Which of 17 crystals that contain molybdenum has a maximum zone-centre phonon frequency without LO shift of 759.1 cm⁻¹, to within 20.0 cm⁻¹? To answer this, candidates are calculated one after another with PBEsol in the unnamed plane-wave code.

The mean nearest-neighbour distance of each candidate is known from earlier calculations and is listed below.

```
candidate       structure  mean nearest-neighbour distance (Å)
ZrMoN2              P-3m1                                 2.21
Ta5Mo3             P4/mmm                                 2.75
TaMo3N4             P-6m2                                 2.16
VMo             CsCl type                                 2.63
WMoSiGe              P3m1                                 2.51
WMoSi        half-Heusler                                 2.56
AlRh2Mo            P4/mmm                                 2.60
TiCu2Mo              P4mm                                 2.59
NbMo2Si6             C222                                 2.54
TaMo2N3             P-62m                                 2.18
Al2RhMo            P4/mmm                                 2.63
ZrMo3N4             P-6m2                                 2.18
W3Mo2N5             P-6m2                                 2.16
Ti2Pd3MoGe3          Amm2                                 2.53
HfMo2SiC4            P3m1                                 2.00
AlMo2B2              Cmmm                                 2.12
TiIrWMo             F-43m                                 2.69
```

Since earlier results for crystals that contain molybdenum show a lower maximum zone-centre phonon frequency without LO shift mostly where the mean nearest-neighbour distance is larger, the candidates are chosen with this in view.

The first candidate is Al2RhMo, with a calculated maximum zone-centre phonon frequency without LO shift of 394.2 cm⁻¹. As the result falls short of the target, the next candidate should have a smaller mean nearest-neighbour distance. TaMo3N4, at 2.16 Å, is chosen and yields 633.8 cm⁻¹. This is too low, so a crystal with a smaller mean nearest-neighbour distance is taken next. The choice is HfMo2SiC4, with a mean nearest-neighbour distance of 2.00 Å, and it gives 755.8 cm⁻¹. It is thus the crystal that was sought, and the search ends here.